So for Si7Sn (Amm2), we're looking for the biaxial strain in the (001) plane where the mean nearest-neighbour distance comes out at 2.3694 Å, within 0.0020 Å. The runs are PBEsol, done in VASP. Runs are possible at -2, -1, 0, +1 and +2 %. That's the full list.

Start with -2 %. It comes out at 2.3608 Å. Our value is too low. Because stretching a crystal usually moves its atoms apart, the next step is -1 %. It gives 2.3699 Å.

Close enough to 2.3694 Å. We can stop. For exactly 2.3694 Å, interpolation between the runs gives about -1.05 %.